Among 13 crystals of three elements, a crystal is sought whose minimum direct gap is 1.32 eV ± 0.10 eV. Candidates are calculated one by one with rev-vdW-DF2 in Quantum ESPRESSO 7.5. The following table gives the known mean atomic mass of all candidates.

| candidate | structure | mean atomic mass (u) |
|---|---|---|
| W2SeS3 | P2_1/m | 90.47 |
| AlB3N4 | C2/m | 14.43 |
| CdPbSe2 | R3m | 119.39 |
| Mg3H4O5 | P-3m1 | 13.08 |
| MoSeS | P6_3mc | 68.99 |
| Cd3SO6 | P2_1/m | 46.53 |
| Au2TeO3 | Pma2 | 94.92 |
| SnPbO2 | Pma2 | 89.48 |
| WMo2S6 | P3m1 | 63.12 |
| Bi4Te3Se3 | R3m | 145.56 |
| BSbN2 | Amm2 | 40.15 |
| Bi3SbTe6 | Cm | 151.43 |
| PdPt3S8 | R-3m | 79.01 |

Rule from earlier results, limited to crystals of three elements: a higher mean atomic mass mostly goes with a smaller minimum direct gap. This rule guides the choice.

Mg3H4O5 is calculated first. Its minimum direct gap is 3.81 eV.

The value is above the target, which calls for a higher mean atomic mass. CdPbSe2, at 119.39 u, gives 1.15 eV.

The result falls short of the target. The next candidate has a lower mean atomic mass: W2SeS3 (90.47 u), giving 1.39 eV.

With this result the crystal matches the target of 1.32 eV within the tolerance, and the search stops.